Using VASP with PBEsol, the minimum direct gap is calculated for one candidate at a time, to find which of 9 crystals of space group P312 has a value of 1.721 eV, within 0.070 eV.

The mean atomic mass of each candidate is already known and is listed in the table below.

```
candidate	mean atomic mass (u)
SrGeTeO6	43
GeSnO4	43
CdSnPbCl6	72
GaBiTeO6	56
ScInCu2O4	44
SrBiSbO6	57
SrBiAsO6	52
LiMgAlF6	19
SnSiO4	35
```

Earlier results for crystals of space group P312 show that those with a higher mean atomic mass mostly have a lower value of the minimum direct gap. This was used to guide the choice of candidates.

Starting with SrGeTeO6, the minimum direct gap comes out as 3.355 eV.

Since the result is above the target, a crystal with a higher mean atomic mass is chosen next. This is GaBiTeO6, whose mean atomic mass is 56 u, and it gives 2.328 eV.

The value is too high. The next choice is therefore SrBiSbO6, which has a higher mean atomic mass of 57 u, and its result is 1.966 eV.

This is too high, so the next candidate has a higher mean atomic mass: CdSnPbCl6, with 72 u. It gives 1.679 eV.

This is within the tolerance of the target, so this crystal is the one that was looked for.